A wanted minimum direct gap among crystals that contain tellurium

We calculate the minimum direct gap of 10 crystals that contain tellurium one after another, with r2SCAN in GPAW, until one lands within 0.1 eV of 0.7 eV. These calculations use structures relaxed earlier with PBEsol. The following list shows the mean atomic mass, known for all candidates.

| candidate | mean atomic mass (u) |
|---|---|
| ZnCdTe2 (I-42d) | 108.2 |
| Zn2TeSe (R3m) | 84.3 |
| ReTeS (F-43m) | 115.3 |
| Na2HgSiTeSe3 (Cm) | 79.9 |
| Zn6TeSe3S2 (P3m1) | 68.4 |
| Sr2PtTeO6 (C2/m) | 59.4 |
| ZrTeO4 (Cmmm) | 47.1 |
| MgTe3 (P-42_1m) | 101.8 |
| MgZnTe2 (R3m) | 86.2 |
| Cd4TeSeS2 (P3m1) | 90.0 |

In crystals that contain tellurium, a higher mean atomic mass usually comes with a smaller minimum direct gap, according to earlier results. The search relies on this. The first calculation treats Sr2PtTeO6 and yields 2.7 eV. The result exceeds the target. We move to a higher mean atomic mass and pick ReTeS (115.3 u), which gives 0.8 eV. This crystal is the one the search looks for, and the search ends after two runs.